Finding the biaxial strain in the (10-10) plane at which Y2ScAlN4 (R-3m) reaches a wanted volume per atom

Question: for which biaxial strain in the (10-10) plane is the volume per atom of Y2ScAlN4 (R-3m) equal to 12.495 Å³, within 0.010 Å³? I settle it with calculations at the PET-OMat-S level in UPET. Runs are only possible at 0, +0.5, +1 and +1.5 %.

My first calculation is at 0 %, and the result is 12.335 Å³. So far the value is too low. From physics, stretching a crystal usually gives it more volume. I therefore continue with +1 %, and the result is 12.490 Å³. This is within the tolerance, so the search ends here after two runs.